Which of the crystals that contain lead has the wanted maximum zone-centre phonon frequency without LO shift

There are 9 crystals that contain lead to choose from. The aim is a maximum zone-centre phonon frequency without LO shift of 313.03 cm⁻¹, within 7.00 cm⁻¹. Candidates are calculated one after the other with PET-OMat-S+D3(BJ) in UPET. The volume per atom of every candidate is known from earlier calculations. It is shown below.

```
candidate  structure  volume per atom (Å³)
GePbAs2          R3m                  30.2
SiPbN2          P3m1                  14.9
TiPbCl6           R3                  27.6
ZnPbP2         I-42d                  23.6
TiPbI6            R3                  38.7
SrPbAsBr        Pmm2                  42.5
SnPbAs2          R3m                  33.8
HgPbSe2         P3m1                  31.9
TiPbBr6           R3                  32.0
```

Within crystals that contain lead, crystals with a larger volume per atom mostly show a lower maximum zone-centre phonon frequency without LO shift. This comes from earlier results. It guides which candidate we try. We start with SrPbAsBr. The calculation gives 176.99 cm⁻¹. This result is too low. A crystal with a smaller volume per atom is tried next. That is TiPbI6, with a volume per atom of 38.7 Å³. It gives 184.15 cm⁻¹. The result is too low. The search moves to a smaller volume per atom. The next candidate is SnPbAs2, at 33.8 Å³. It yields 238.48 cm⁻¹. A linear estimate suggests a volume per atom of about 27.1 Å³. No remaining candidate is closer to this than TiPbCl6, at 27.6 Å³. The calculation gives 316.21 cm⁻¹. This crystal meets the target within the tolerance. No further candidates are needed.